We look among 13 crystals that contain tin for one whose minimum direct gap is 1.16 eV, to within 0.08 eV. Each candidate is calculated separately with SCAN in GPAW. Before these calculations, the structures had been relaxed with PBEsol.

The table lists the known mean atomic mass of each candidate.

\begin{tabular}{lrr}
\hline
candidate & structure & mean atomic mass (u) \\
\hline
TaCoSn & half-Heusler & 119.53 \\
TiSnPb2O6 & Pmm2 & 67.70 \\
Si3SnO8 & C2 & 27.58 \\
TiNiSn & half-Heusler & 75.09 \\
SrCaSn2O6 & Amm2 & 46.11 \\
Cu2ZnSnS4 & I-42m & 54.93 \\
SnO2 & Imma & 50.24 \\
ZrNiSn & half-Heusler & 89.54 \\
SnO2 & P6\_222 & 50.24 \\
SnO2 & rutile & 50.24 \\
HfNiSn & half-Heusler & 118.63 \\
HfSnO4 & Cmmm & 60.20 \\
SiGeSn2O6 & R3 & 43.41 \\
\hline
\end{tabular}

For crystals that contain tin, earlier results point one way: a higher mean atomic mass mostly comes with a smaller minimum direct gap. The choice of candidate follows this.

1. Starting with SnO2 (Imma), we get a minimum direct gap of 2.42 eV.
2. Too high, so we go to a higher mean atomic mass: ZrNiSn (89.54 u), which gives 1.20 eV.

That settles it. This crystal is the one looked for.